**Adjusting the strain along [110] under uniaxial stress until TiAl (P4/mmm) has the wanted Drude plasma energy**

I search for the strain along [110] under uniaxial stress that gives TiAl (P4/mmm) a Drude plasma energy of 4.954 eV, within 0.001 eV. The runs use PBEsol in SIESTA. The available runs cover -2.4, -1.6, -0.8 and 0 %, with nothing in between.

My first run is at 0 %. It gives 4.951 eV. A value below the target came from the very first run, which used an extreme setting. Only the settings on the opposite side are left, and -1.6 % is tried next, giving 5.019 eV.

Since the runs at -1.6 % and 0 % bracket the target, I run -0.8 % in between and get 4.954 eV. This meets the target 4.954 eV within the tolerance, so no further runs are needed.

I put all the runs described so far into the following table, in the order I made them.

<table>
<tr><th>strain (%)</th><th>Drude plasma energy (eV)</th></tr>
<tr><td>0</td><td>4.951</td></tr>
<tr><td>-1.6</td><td>5.019</td></tr>
<tr><td>-0.8</td><td>4.954</td></tr>
</table>